Finding a wanted formation energy among crystals of four elements

The task is to find which of 12 crystals of four elements has a formation energy of -0.598 eV/atom, within 0.100 eV/atom. The formation energy is calculated for one candidate at a time, with r2SCAN in the unnamed code.

Earlier calculations give the volume per atom of each candidate. The table lists them.

```
candidate            volume per atom (Å³)
La2Ga5In5Ni (I-4m2)                 23.03
AlGa4BN6 (P3m1)                     10.34
PtIr2RuSi8 (Pmm2)                   15.30
ZrHfGe2O8 (Cm)                      12.63
ZnAu2Sn2Pb (R3m)                    24.27
In2Au2SeS3 (C2)                     25.53
TiCuAgRu (P4mm)                     14.58
La2YCu3O6 (C2/m)                    17.12
Al3InSb2P2 (R3m)                    26.11
ScAl2InN4 (P4/mmm)                  10.37
BaCaHf2O6 (P4/mmm)                  14.09
K2HfPbO4 (P-3m1)                    18.66
```

The candidates are crystals of four elements. For such crystals of four elements, earlier results link a larger volume per atom with a higher formation energy in most cases. The choice relies on this link.

1. The first candidate is ZnAu2Sn2Pb. Its formation energy comes out at -0.095 eV/atom.
2. Too high. The next pick is La2Ga5In5Ni, whose volume per atom is smaller, at 23.03 Å³. The result is -0.368 eV/atom.
3. The result is above the target. So a crystal with a smaller volume per atom comes next: K2HfPbO4, at 18.66 Å³. It yields -1.663 eV/atom.

In total, three runs were made. None produced the wanted crystal. Judging by the results and the guiding rule, the volume per atom sought lies between 18.66 Å³ and 23.03 Å³. No remaining candidate has a volume per atom in that span. The closest value, -0.368 eV/atom, belongs to La2Ga5In5Ni.